At what biaxial strain in the (0001) plane does the volume per atom of WMoSe2S2 (P-6m2) reach 19.4 Å³, within 0.1 Å³? Calculations with PBE+D3(BJ) in VASP are used to answer this. Calculations are available at the following settings only: -3, -1.5, 0, +1.5 and +3 %.

At 0 %, the starting point, the result is 18.5 Å³. It is known that stretching a crystal usually gives it more volume. With the current value too low, the appropriate next setting is therefore +3 %, giving 19.4 Å³. The result meets the target within the tolerance, and the search stops here, after two runs.